Using VASP 6.6.1 with LDA, runs at several settings were made to find the strain along [0001] under uniaxial stress at which the transverse strain of BN (wurtzite) is -0.110 %, within 0.010 %. Only the settings -3, -1.5, +1.5 and +3 % were available for the runs.

At +3 %, the first calculation gives -0.154 %.

Physics gives a clear hint here: a crystal that is stretched in one direction usually shrinks across it. With the value too low, the next setting to try was +1.5 %, and it produced -0.082 %. Neither +1.5 % nor +3 % meets the tolerance, although the target of -0.110 % lies between their results and the two settings are neighbours. The closest result is -0.082 %, from +1.5 %. Drawing a straight line between both results gives about +2.1 % for the target.